Value of share of Ti replaced by Ge giving a required volume per atom for TiO2 (P3_221)

Sought: the share of Ti replaced by Ge at which TiO2 (P3_221) has a volume per atom of 13.71 Å³, within 0.30 Å³. Calculated with PBEsol in Quantum ESPRESSO. The settings open to calculation are 0, 33.3, 66.7 and 100 %, and no others.

Starting at 0 % gives 19.66 Å³. The result of the first run, made at an end of the range, is too high. Only settings on one side are left, and 66.7 % comes next, giving 15.24 Å³.

The last two runs, joined by a straight line, put the target at about 90 %. The run at 100 %, nearest available, gives 13.63 Å³. That is close enough to the target, so the search stops here.